Question: which of 10 crystals with the cubic Laves structure has a bulk modulus of 107.51 GPa, within 6.00 GPa? We calculate the bulk modulus with PBE in CP2K, one candidate at a time. Here is the formation energy of each candidate, known from earlier calculations:

```
candidate  formation energy (eV/atom)
Au2Bi                          -0.056
Au2Pb                          -0.074
V2W                            -0.041
Li2Pb                          -0.158
LuAl2                          -0.490
ScAl2                          -0.502
LaZn2                          -0.305
TaV2                           -0.109
HfAl2                          -0.489
YAl2                           -0.546
```

In earlier results for crystals with the cubic Laves structure, formation energy and bulk modulus mostly rise together: a higher formation energy, a higher bulk modulus. That tells us where to look.

1. We start with Au2Pb, which gives 88.16 GPa.
2. Too low, so we go to a higher formation energy: V2W (-0.041 eV/atom), which gives 237.19 GPa.
3. Join the last two results with a straight line and the target falls at a formation energy near -0.070 eV/atom. We take Au2Bi, with -0.056 eV/atom, and get 105.32 GPa.

That fits, so the search stops with this crystal after three runs.